**Picking out one of the crystals of space group C2 by its formation energy**

Which of these 11 crystals of space group C2 has a formation energy of -2.2502 eV/atom, within 0.0300 eV/atom? I calculated the formation energy one candidate at a time with PBEsol in VASP 6.6.1.

The table lists the volume per atom of each candidate, known from previous calculations.

| candidate | volume per atom (Å³) |
|---|---|
| Hg6TeSe3S2 | 28.63 |
| ZnCdCu4Ge2Te8 | 27.36 |
| InPSe2S2 | 25.60 |
| Cu5Au3O4 | 14.26 |
| LiCu4BiO4 | 13.21 |
| ZnBeGe2As2P2 | 19.68 |
| B3BiO6 | 11.59 |
| Al6SbAs2P3 | 22.57 |
| Ge2SeS3 | 24.29 |
| Ta3NbP4 | 15.49 |
| Cd2Cu3AgSn2Se8 | 24.83 |

Among crystals of space group C2, a larger volume per atom has mostly gone with a higher formation energy in earlier results, so the search uses that as a guide. Starting with Ta3NbP4, the calculated formation energy is -1.0421 eV/atom. That's too high, so next is a crystal with a smaller volume per atom: B3BiO6, at 11.59 Å³. It gives -2.2327 eV/atom. So this crystal is the one, and no further candidates need checking.